For SiGe5N8 (Pm), which biaxial strain in the (001) plane brings the mean nearest-neighbour distance to 1.8392 Å, give or take 0.0008 Å? We find out by running PBE in GPAW 26.7.0. Only the settings 0, +1, +2 and +3 % can actually be computed here.

Starting at 0 %, we obtain 1.8271 Å.

The current value is too low. From physics, stretching a crystal usually moves its atoms apart, so the search moves on to +2 %. The result is 1.8397 Å.

This lands close enough to 1.8392 Å, and we stop.